Among 8 crystals of 5 elements, we look for a formation energy of -2.4516 eV/atom, allowing 0.1000 eV/atom. Candidates are calculated one after another with MS2 in VASP 6.6.1.

We start from the mean nearest-neighbour distance of the candidates, as found in earlier calculations.

```
candidate            mean nearest-neighbour distance (Å)
CsRbNa2Be2F8 (P3)                                   1.84
KLaZrTiO6 (I-4)                                     2.11
Mg2CdHgSeS3 (Amm2)                                  2.49
CsSnIBrCl (Pmmm)                                    3.13
Ca2Cd2SbAsI2 (Fmm2)                                 2.78
BaTiSnPbO6 (F-43m)                                  2.15
YSc2AlSi4O14 (C2)                                   1.71
MgCdHg2SeS3 (Pm)                                    2.52
```

For crystals of 5 elements, earlier results suggest that the formation energy is mostly higher where the mean nearest-neighbour distance is larger, and the search follows this trend. The first result, for KLaZrTiO6, is -3.2906 eV/atom. Since the value falls short, we try Mg2CdHgSeS3, whose mean nearest-neighbour distance is larger at 2.49 Å. It gives -0.9269 eV/atom. The last two results point, on a straight line, to a mean nearest-neighbour distance of about 2.24 Å. The nearest remaining crystal is BaTiSnPbO6, with 2.15 Å, giving -2.4691 eV/atom. That matches the target of -2.4516 eV/atom, so this is the crystal sought.